## Finding the pressure that gives Hf2Nb3N5 (R-3m) a set mean nearest-neighbour distance

We sought the pressure at which the mean nearest-neighbour distance of Hf2Nb3N5 (R-3m) reached 2.180 Å to within 0.002 Å, using PET-MAD-S 1.6 calculations in UPET. Runs were possible only at 0, 5, 10 and 20 GPa.

At 0 GPa, the first result was 2.206 Å.

Because pressure usually brings the atoms closer together, and the value so far was too high, we moved to 5 GPa. It gave 2.193 Å.

From a straight line through the last two points, the target lay at about 10.0 GPa. The run at 10 GPa, the nearest setting, gave 2.181 Å.

It was within the tolerance, so the search stopped there.